The target is a volume per atom of 22.97 Å³, with a tolerance of 0.50 Å³. We compute candidates from 8 crystals that contain gallium one after the other, using revPBE+D3 in GPAW. The mean atomic mass is already known for every candidate. The table lists it:

```
candidate    structure  mean atomic mass (u)
GaN        zinc blende                    42
GaAlN2          Pmc2_1                    31
Ga2SeS          P6_3mc                    63
GaN           wurtzite                    42
GaAlP2          Pmc2_1                    40
GaAlAs2         Pmc2_1                    62
GaInSbP            R3m                    84
GaSBr             Pmmn                    61
```

For crystals that contain gallium, earlier results link a higher mean atomic mass with a larger volume per atom in most cases. The next choice relies on this. For GaN (wurtzite), the first candidate, we obtain a volume per atom of 11.95 Å³. The result lies below the target. We move to a higher mean atomic mass and choose Ga2SeS (63 u), which yields 23.58 Å³. A straight line through the last two results puts the target at a mean atomic mass of about 62 u. Among the remaining candidates GaAlAs2 comes nearest (62 u), and it gives 23.31 Å³. That is within the tolerance, so the search has found its crystal.